**Search among crystals that contain nitrogen for a crystal with a set effective hole mass**

Among 8 crystals that contain nitrogen, a crystal with an effective hole mass of 2.45 mₑ, within 0.02 mₑ, is sought. Candidates are calculated one after the other with LDA in PySCF. The structures used here had been relaxed beforehand with PBE. The following table lists the band gap of the candidates, taken from earlier calculations.

```
candidate  structure  band gap (eV)
YScGaN3         P3m1            0.7
Sc2ZrS2N2      P-6m2            0.5
AlGaPN        Pmc2_1            0.6
AlBN2           P3m1            3.9
ScGaN2          P3m1            2.0
GaN         wurtzite            1.7
ScAlInN3        P3m1            1.5
ScAlGaN3        P3m1            1.3
```

In choosing candidates, use is made of earlier results for crystals that contain nitrogen, in which a larger effective hole mass was mostly found where the band gap was larger.

A first calculation was made for YScGaN3, giving 0.59 mₑ.

To bring the result up, a candidate with a larger band gap is needed. The next calculation is for ScGaN2, with a band gap of 2.0 eV, and gives 2.46 mₑ.

This crystal is therefore taken to be the one sought, and the search is concluded after two runs.